Tuning the lattice thermal conductivity at 300 K of AlB2N3 (I-4m2) by biaxial strain in the (100) plane

Here we look for the biaxial strain in the (100) plane at which the lattice thermal conductivity at 300 K of AlB2N3 (I-4m2) equals 198.5 W/(m K), within 2.0 W/(m K), based on PBEsol calculations in Quantum ESPRESSO 7.5. Runs are available only at the following settings: -1, -0.5, 0, +0.5 and +1 %.

The first calculation is done at 0 % and comes out at 190.0 W/(m K). The result falls short of the target. A second run at +0.5 % is needed to see which way to go, and it gives 175.3 W/(m K). From a straight line through the two latest results, the target should be reached at roughly -0.29 %. At -0.5 %, the nearest setting available, the result is 197.4 W/(m K). That is within the tolerance, so the search ends here.